Among 9 crystals that contain arsenic, we look for a cohesive energy of 3.093 eV/atom with a tolerance of 0.070 eV/atom. The cohesive energy of each candidate is calculated with RPA@HF in VASP, one at a time. The crystal structures were relaxed beforehand with a different method, HSE06.

We already know the mean atomic mass of each candidate. These values are listed here.

| candidate | mean atomic mass (u) |
|---|---|
| AlB2SbAs2 (P3m1) | 53.4 |
| AsNO (I2_12_12_1) | 35.0 |
| AlCdAsS (R3m) | 61.6 |
| B4AsP3 (Cm) | 26.4 |
| ZnAlAsSe (R3m) | 61.6 |
| B2AsP (Cm) | 31.9 |
| ZnInAsTe (R3m) | 95.7 |
| BAs (wurtzite) | 42.9 |
| GaCdAsS (R3m) | 72.3 |

Earlier results for crystals that contain arsenic show that those with a higher mean atomic mass mostly have a lower cohesive energy. This rule guides the choice of the next candidate.

1. Starting with BAs, we obtain 4.255 eV/atom.
2. The value exceeds the target, so a crystal with a higher mean atomic mass comes next. For GaCdAsS, with 72.3 u, the result is 2.780 eV/atom.
3. This is too low, so the next candidate should have a lower mean atomic mass. We take AlCdAsS, whose mean atomic mass is 61.6 u. It gives 3.103 eV/atom.

The result lies within the tolerance around the target, which makes this crystal the answer to the search.